Which of 12 elemental crystals has a transverse speed of sound of 4.154 km/s, within 0.100 km/s? We calculate transverse speed of sound for one candidate at a time, at the PBE level with GPAW 26.7.0. The table below lists the volume per atom of each candidate, known from earlier calculations.

| candidate | structure | volume per atom (Å³) |
|---|---|---|
| Mg | hcp | 22.8 |
| Fe | I4/mmm | 10.9 |
| Ge | I4_1/amd | 19.2 |
| Au | fcc | 18.2 |
| Ge | Pm-3m | 19.9 |
| Te | Pmma | 32.6 |
| Cr | bcc | 11.6 |
| Tl | hcp | 31.1 |
| Mg | fcc | 23.0 |
| Ge | R-3 | 21.6 |
| Ni | I4/mmm | 10.8 |
| Hf | fcc | 22.6 |

The choice of candidates relies on a trend from earlier results for elemental crystals: a larger volume per atom mostly goes with a lower transverse speed of sound.

The first candidate, Te, gives a transverse speed of sound of 1.165 km/s. A smaller volume per atom is needed, and Cr (11.6 Å³) is calculated next, returning 4.116 km/s. The result matches the target of 4.154 km/s, so this crystal is the one sought.